Using PET-OMat-S in UPET, we searched among 9 crystals that contain chromium for one whose Young's modulus is 103 GPa, allowing a deviation of 20 GPa, and calculated the candidates one by one.

The mean nearest-neighbour distance of each candidate is known from earlier calculations and is listed in the table below.

```
candidate   structure  mean nearest-neighbour distance (Å)
NbCrN2           Imma                               2.1102
Ba2CeCrS6      P4/mmm                               2.6438
CrCd2FePt2        R3m                               2.6873
CrCuTe2         P-3m1                               2.7839
HfTi2CrN4        P2/m                               2.1363
CrMoN2          P-3m1                               2.0821
CrFeB8           P2/m                               1.7842
TiCrSiC3         P3m1                               1.9272
CrGaCo2       Heusler                               2.4774
```

Since earlier work on crystals that contain chromium found that a larger mean nearest-neighbour distance usually accompanies a lower Young's modulus, the candidates were chosen with this in mind.

The first candidate was NbCrN2, whose Young's modulus came out as 244 GPa. With the value above the target, we moved to CrGaCo2, whose mean nearest-neighbour distance of 2.4774 Å is larger, and found 215 GPa. That was higher than wanted, so the search continued with CrCd2FePt2, which has a larger mean nearest-neighbour distance at 2.6873 Å. Its result was 21 GPa. A linear estimate from the latest two points places the target at a mean nearest-neighbour distance of about 2.5986 Å, and Ba2CeCrS6, whose mean nearest-neighbour distance of 2.6438 Å is closest among those left, gave 58 GPa. Taken together, the results so far and the rule that guided the search place the wanted crystal at a mean nearest-neighbour distance between 2.4774 Å and 2.6438 Å, yet none of the untried candidates falls in that range, so the search ends here without a match. The closest result was that of Ba2CeCrS6, at 58 GPa.